**Finding the right share of S replaced by Se for a chosen density in SnS2 (Fd-3m)**

The goal is a density of 5.37 g/cm³ for SnS2 (Fd-3m), give or take 0.03 g/cm³. The question is what share of S replaced by Se gets there. We use PBE calculations in VASP 6.6.1 to find out. Runs were possible at a fixed set of settings only. These were 0, 25, 50, 87.5 and 100 %.

The first run is at 100 %. It gives 5.43 g/cm³. With 87.5 %, the value is 5.29 g/cm³. This setting comes next because the first run, at one end of the range, gave a value that was too high. Only one side was left to try. Between 87.5 % and 100 % there are no other settings to try. Their results fall on either side of 5.37 g/cm³, but neither is close enough. The nearer one is 100 %, which gives 5.43 g/cm³. A straight line between the two results crosses the target at about 95 %.